Target: a volume per atom of 15.5 Å³, within 0.4 Å³, among 11 crystals that contain palladium. Each candidate is calculated in turn with SevenNet-0 in SevenNet.

Each candidate's mean atomic mass is already available, as listed below.

\begin{tabular}{lrr}
\hline
candidate & structure & mean atomic mass (u) \\
\hline
HfPd & CsCl type & 142 \\
PdSb2 & Pa-3 & 117 \\
PdPt2IrSi4 & Pm & 100 \\
AlCuPd2 & P4/mmm & 76 \\
MnFeNiPd & P4mm & 69 \\
FeCoPd2 & Pmmm & 82 \\
TiPd & CsCl type & 77 \\
Y2PdPtBi2 & R3m & 150 \\
MnNi5PdPt & Pmmm & 81 \\
Pd3RuSi8 & Pm-3m & 54 \\
MnFePd & P3m1 & 72 \\
\hline
\end{tabular}

In crystals that contain palladium, earlier results link a higher mean atomic mass mostly to a larger volume per atom. This trend guides which candidate comes next. AlCuPd2 comes first and gives 13.9 Å³. Since the value falls short of the target, FeCoPd2 follows, with a higher mean atomic mass (82 u) and a result of 13.6 Å³. Against the rule of thumb, FeCoPd2 moved the result away from the target. The mean atomic mass is not all that counts, and the search goes on. Since the value falls short of the target, PdPt2IrSi4 follows, with a higher mean atomic mass (100 u) and a result of 15.2 Å³. The result is within tolerance, and the search ends with this crystal after three runs.